We want the share of Zr replaced by Ti at which ZrH2 (I4/mmm) has an elastic constant C44 of 30.00 GPa, within 0.60 GPa. To find it, runs are made with PBEsol in VASP 6.6.1. Calculations can be run only at the following settings: 0, 25, 75 and 100 %.

At 75 %, the starting point, the result is 23.23 GPa.

That is too low, and one run does not show which way to go, so a second run is made at 0 %. It gives 33.24 GPa.

Drawing a straight line through the last two results, we expect the target at about 24 %. The nearest setting we can use is 25 %. It gives 29.62 GPa.

The result falls within the tolerance, so no further runs are needed. In all, three runs were made.